**Searching crystals of three elements for a target longitudinal speed of sound**

The question is which of 11 crystals of three elements reaches a longitudinal speed of sound of 9.13 km/s, within 0.20 km/s. I compute the candidates one by one with PET-OMAD-S in UPET.

From earlier calculations, I already have the mean nearest-neighbour distance for every candidate:

```
candidate          mean nearest-neighbour distance (Å)
Mg5Se2S3 (I-4m2)                                  2.49
HfPdSi (Pnma)                                     2.55
Sr4TeS3 (Pm-3m)                                   3.08
TiNbMo2 (Imm2)                                    2.68
RbK3Br4 (Pm-3m)                                   3.32
GaAl3N4 (I-42m)                                   1.90
Al2CS (P3m1)                                      2.04
LiMg2Ag3 (P-3m1)                                  2.78
BaPb3Te4 (Pm-3m)                                  3.30
Al4Sb3As (P3m1)                                   2.59
LaOs2Si2 (I4/mmm)                                 2.56
```

For crystals of three elements, a larger mean nearest-neighbour distance has mostly gone with a lower longitudinal speed of sound in earlier results, and this guided my choice.

My first calculation is for TiNbMo2 and gives 5.47 km/s. The last result falls short, so I turn to GaAl3N4, whose mean nearest-neighbour distance of 1.90 Å is smaller. This gives 9.20 km/s. This is the crystal I was looking for.